Calculations with r2SCAN in the unnamed code are used to find out which biaxial strain in the (10-10) plane brings the minimum direct gap of LiTaO3 (R3c) to 4.280 eV, to within 0.010 eV. No settings other than -1.6, -0.8, 0, +0.8 and +1.6 % can be used in the calculations.

The value at 0 %, the first setting tried, is 4.381 eV. This is too high, and one run alone does not show which way to go, so a second run is made at +0.8 %. It gives 4.312 eV. The change went the right way without reaching the target. Going further, to +1.6 %, gives 4.256 eV. The target of 4.280 eV lies between the results for +0.8 % and +1.6 %, which are neighbouring settings, but neither result is within the tolerance. The closest is +1.6 %, with 4.256 eV. A straight line between the two results reaches the target at about +1.26 %.